**The density of MoP (WC type) as a function of biaxial strain in the (11-20) plane**

The aim is to determine at which biaxial strain in the (11-20) plane the density of MoP (WC type) reaches 7.200 g/cm³, within 0.020 g/cm³. This is addressed with calculations at the PET-MAD-S 1.6 level in UPET. Calculations are available only at -2, -1, 0, +1 and +2 %.

Starting at 0 %, the calculation gives 7.305 g/cm³. Because stretching a crystal usually lowers its density, a value that is too high points to +2 % as the next setting. This run gives 7.109 g/cm³. The last two results, joined by a straight line, point to about +1.1 %. The nearest available setting is used, at +1 %, and gives 7.207 g/cm³. This lies within the tolerance, and no further runs are required.

The runs described above are listed below in the order in which they were carried out.

\begin{tabular}{lr}
\hline
strain (\%) & density (g/cm³) \\
\hline
0 & 7.305 \\
2 & 7.109 \\
1 & 7.207 \\
\hline
\end{tabular}